One at a time, 8 crystals that contain silver are calculated with PW91 in GPAW until one has a density of states near the Fermi level of 0.27 states/eV per atom, within 0.01 states/eV per atom. Geometries come from an earlier relaxation with r2SCAN.

The mean atomic mass of each candidate is already known and is listed below.

| candidate | structure | mean atomic mass (u) |
|---|---|---|
| Ag2PbPBr | Cmmm | 106.76 |
| Al2CuAg | Pmm2 | 56.34 |
| MgAg | Cmcm | 66.09 |
| LiAg | Cmcm | 57.41 |
| AlAg | R-3m | 67.43 |
| AlAg | Cmmm | 67.43 |
| YAg | Cmcm | 98.39 |
| CaAg | Cmcm | 73.97 |

For crystals that contain silver, earlier results link a higher mean atomic mass with a higher density of states near the Fermi level in most cases. That trend steers the choice of candidate. The search starts with Al2CuAg, whose density of states near the Fermi level comes out at 0.24 states/eV per atom. Since the value is too low, LiAg is chosen for its higher mean atomic mass of 57.41 u. Its result is 0.28 states/eV per atom. This is the crystal that was looked for, so the search ends here.